Which of 10 point defects in crystals that contain nitrogen has a substitution energy of 2.934 eV, within 0.100 eV? To answer this, I calculated the substitution energy of one candidate after another with PET-OMat-S in UPET. From earlier calculations, I have the following values of change in volume per atom for the candidates.

```
candidate,crystal structure,defect,change in volume (%)
YBe2BrN2,P-6m2,"Se-doped, cell of 24 atoms",-0.996
Re3N,Amm2,"Sn-doped, +3% biaxial strain in the (11-20) plane, cell of 32 atoms",0.392
Al2PN,R3m,"Te-doped, cell of 28 atoms",3.148
Hf4TiN5,I4/mmm,"Zr-doped, cell of 50 atoms",0.185
AlGaB2N4,Cm,"In-doped, cell of 32 atoms",2.665
YSc2InN4,I4/mmm,"Hf-doped, cell of 32 atoms",-0.036
B2AsN,P-4m2,"S-doped, cell of 32 atoms",-1.191
ZrSi5N8,I-4,"Bi-doped, cell of 28 atoms",4.428
ScAl2GaN4,Pm,"Zn-doped, cell of 32 atoms",0.689
Hf2Mo2CN,Cmmm,"P-doped, cell of 24 atoms",4.474
```

Among point defects in crystals that contain nitrogen, a larger change in volume per atom has mostly gone with a higher substitution energy in earlier results, and I chose candidates accordingly.

For the first candidate, Bi-doped ZrSi5N8, the calculation gives 5.290 eV. The value is above the target. Moving to a smaller change in volume per atom, I calculated In-doped AlGaB2N4, whose change in volume per atom is 2.665 %, and found 2.964 eV. With this result, the crystal meets the target value 2.934 eV, and no further candidates were needed.